**The volume per atom of Al3GaInP5 (R3m) as a function of biaxial strain in the (0001) plane**

For Al3GaInP5 (R3m) I wanted the biaxial strain in the (0001) plane at which the volume per atom reaches 22.5 Å³, within 0.1 Å³. I searched for it with SCAN calculations in VASP. Runs can be done at 0, +1.2, +2.4 and +3.6 % and at no other setting.

My first run was at +1.2 %. It gave 21.7 Å³.
The current value is too low. Stretching a crystal usually gives it more volume, so I chose +3.6 % as the next setting. It gave 22.5 Å³.
Since this lies within the tolerance, no further runs were needed. The search took two runs in total.